### Finding the share of Sb replaced by P at which Al5Sb4As (Cm) reaches a target volume per atom

We determine at what share of Sb replaced by P the volume per atom of Al5Sb4As (Cm) comes to 23.323 Å³ within a tolerance of 0.300 Å³. The calculations are carried out with PBEsol in VASP. Within the present set of calculations, the setting can take only the values 0, 37.5, 62.5, 75 and 100 %, and values in between are not accessible.

The first run, at 75 %, gives 22.518 Å³.

Because the value is too low and the direction of the change is not yet known, a second calculation is carried out at 62.5 %, giving 23.360 Å³. The result therefore agrees with the target of 23.323 Å³ within the tolerance, and no further runs are needed.